**Control of the band gap of GeSiC2 (R3m) by biaxial strain in the (0001) plane**

This search seeks the biaxial strain in the (0001) plane at which the band gap of GeSiC2 (R3m) equals 0.355 eV within 0.020 eV, computed with PBEsol in GPAW. Calculations are available only at 0, +1, +2 and +3 %.

A first calculation at 0 % yields 0.203 eV.

Since the first run used an end setting and fell short, the remaining candidates lie on one side only. The next run, at +2 %, gives 0.469 eV.

From a straight line through the last two points, the target lies near +1.1 %. The run at +1 %, closest to it, yields 0.344 eV.

This meets the target of 0.355 eV within tolerance, ending the search after three runs.